Which of 9 crystals that contain tin has a minimum direct gap of 1.467 eV, within 0.030 eV? The minimum direct gap is calculated with PBE+D3(BJ) in ABINIT 10.8.3, one candidate at a time. Earlier calculations provide the following mean nearest-neighbour distance for the candidates.

| candidate | mean nearest-neighbour distance (Å) |
|---|---|
| ZnSnO2 (P4mm) | 2.0723 |
| SnS2 (P6_3mc) | 2.5844 |
| CdSnS2 (R3m) | 2.5455 |
| SnS2 (Fd-3m) | 2.5823 |
| SnC7 (P-43m) | 1.7099 |
| Sn2SeS3 (P3m1) | 2.6141 |
| Cs2SnBr6 (Fm-3m) | 2.9156 |
| SnSe2 (Ibam) | 2.5786 |
| SnO2 (P6_3mc) | 2.1131 |

In earlier results for crystals that contain tin, the mean nearest-neighbour distance and the minimum direct gap mostly move in opposite directions: a larger mean nearest-neighbour distance comes with a smaller minimum direct gap. The search uses this.

1. For the first candidate, CdSnS2, the calculated minimum direct gap is 0.730 eV.
2. Since the value is too low, the search moves to a smaller mean nearest-neighbour distance. SnC7, with 1.7099 Å, gives 1.482 eV.

The result matches the target of 1.467 eV within the tolerance. This crystal is the one looked for.